# Finding the thickness of a film with (11-20) faces that gives Zn4SeS3 (P3m1) a chosen ionisation energy

This example asks at which thickness of a film with (11-20) faces the ionisation energy of Zn4SeS3 (P3m1) equals 6.34 eV, to within 0.01 eV. We answer it by calculations in the unnamed plane-wave code with r2SCAN. Calculations are available only at the following settings: 3.8, 5.7, 7.7 and 9.6 Å.

We start at 3.8 Å and obtain 6.47 eV. Since the first run already sat at one end of the range of settings and its value was too high, the remaining candidates all lie on one side of it. Of these, 5.7 Å comes next, and it gives 6.37 eV. The change was in the right direction but not large enough. So we move further, to 7.7 Å, which gives 6.34 eV. This is within the tolerance of the target, so the search ends here.